# Searching among crystals that contain titanium for a chosen density

We go through 13 crystals that contain titanium one at a time, computing the density with PBEsol+D3(BJ) in GPAW, until one lands within 0.3 g/cm³ of 6.0 g/cm³. The mean atomic mass is already known for every candidate:

```
candidate	structure	mean atomic mass (u)
Ti3Sn	Cu3Au type	65.58
TiAu	P4/nmm	122.42
Ti3Al	P-6m2	42.65
TiC	rock salt	29.94
TiSe	P4/nmm	63.42
TiB2	P6/mmm	23.16
Ti3Si	Fm-3m	42.92
TiAg	P4/nmm	77.87
Ti3Pt	Pm-3n	84.67
TiPt3	Cu3Au type	158.28
TiAl3	Cu3Au type	32.20
BaTiO3	P4mm	46.64
TiNi	CsCl type	53.28
```

Earlier results for crystals that contain titanium show that those with a higher mean atomic mass mostly have a higher density. This guides the choice of candidates.

Starting candidate Ti3Si. Result: 5.0 g/cm³. We need a higher value and turn to TiNi, with a higher mean atomic mass of 53.28 u. It returns 7.0 g/cm³. We fit a straight line to the last two results and find a mean atomic mass of about 48.10 u. Among the rest, BaTiO3 (46.64 u) is nearest. It gives 6.2 g/cm³. That settles it. This crystal is the one sought, found after three runs.